The aim is the pressure at which AlRu (CsCl type) has a density of 8.466 g/cm³ (tolerance 0.020 g/cm³). Runs were done with PBEsol in VASP. There are no runs outside 0, 3, 6 and 12 GPa, so intermediate settings cannot be checked.

The initial calculation at 6 GPa gives 8.277 g/cm³. The value so far is too low. Since pressure raises the density, the next setting to try is 12 GPa, which gives 8.471 g/cm³. That is close enough to 8.466 g/cm³ to be within the tolerance, so no further runs are needed. The exact value 8.466 g/cm³ lies at about 11.85 GPa, by interpolation between runs.